# Reaching a target volume per atom in LaAlO3 (cubic perovskite) by varying the biaxial strain in the (001) plane

The question addressed by these PBEsol+D3(BJ) calculations in SIESTA is at which biaxial strain in the (001) plane the volume per atom of LaAlO3 (cubic perovskite) equals 10.82 Å³, within a tolerance of 0.02 Å³. Only the settings -0.8, 0, +0.8 and +1.6 % were available for the runs.

The first run, at 0 %, gives 10.59 Å³.

At this point the result is too low. It is known that stretching a crystal usually gives it more volume. This points the search toward +1.6 %, where the value is 10.82 Å³. This is within the tolerance of the target, so the search ends here.